This entry searches for the biaxial strain in the (001) plane at which the density of FeS (P4/nmm) is 4.651 g/cm³, allowing 0.005 g/cm³. PBE+D3(BJ) calculations in GPAW supply the values. For reference, the settings that can be run are -0.8, 0, +0.8 and +1.6 %. Values in between cannot be computed directly.

The run at +0.8 % comes out at 4.660 g/cm³.

So far the result is too high. It is known that stretching a crystal usually lowers its density. That points to +1.6 % as the next setting, and it gives 4.636 g/cm³. Result: no suitable setting. +0.8 % and +1.6 % are adjacent, and the target of 4.651 g/cm³ falls between their values, though neither is within the tolerance. Of the two, +0.8 % is closer, giving 4.660 g/cm³. Linear interpolation suggests the target would be met at about +1.10 %.